The search described here concerns the strain along [111] under uniaxial stress at which the volume per atom of V3Ge (Pm-3n) attains 13.12 Å³, allowing a deviation of 0.01 Å³. It relies on calculations with PBEsol, run in GPAW. The set of permitted settings comprises 0, +1, +2 and +3 % and nothing beyond these.

The search begins at +2 %, where the result is 13.19 Å³. The result so far is too high. The relation that stretching a crystal usually gives it more volume determines the side on which the search continues, and the calculation at +1 % yields 13.16 Å³. A straight line through the last two runs reaches the target at about -0.3 %. The nearest available setting is 0 %, which gives 13.12 Å³. The value falls within the accepted tolerance, which brings the search to an end after three runs.